A target transverse speed of sound among crystals with the antifluorite structure

Which of the 13 crystals with the antifluorite structure has a transverse speed of sound of 3.74 km/s, within 0.10 km/s, is found by calculating candidates in turn with PBEsol in VASP.

Earlier calculations give the mean nearest-neighbour distance for each candidate, as listed below.

```
candidate	mean nearest-neighbour distance (Å)
Rb2Te	3.6539
Al2Pd	2.5499
In2Ni	2.6544
In2Pt	2.7597
Na2Se	2.9335
Li2O	1.9856
Ir2P	2.3990
Rb2Se	3.4449
K2O	2.7483
In2Sn	3.0774
K2Se	3.2989
Rh2Sb	2.5819
Li2Se	2.5750
```

In earlier results for crystals with the antifluorite structure, the mean nearest-neighbour distance and the transverse speed of sound mostly move in opposite directions: a larger mean nearest-neighbour distance, a lower transverse speed of sound. This trend guides the search among the candidates. First candidate: Li2O, with 5.94 km/s. To lower the result, In2Pt is taken next, with a larger mean nearest-neighbour distance of 2.7597 Å. It gives 1.68 km/s. Linear estimate: mean nearest-neighbour distance about 2.3854 Å. Nearest remaining candidate: Ir2P, 2.3990 Å. Result: 2.54 km/s. After three runs, the search stops here. The rule and the results so far place the mean nearest-neighbour distance of the wanted crystal between 1.9856 Å and 2.3990 Å. No untried candidate has a mean nearest-neighbour distance in that range. The closest value came from Ir2P, with 2.54 km/s.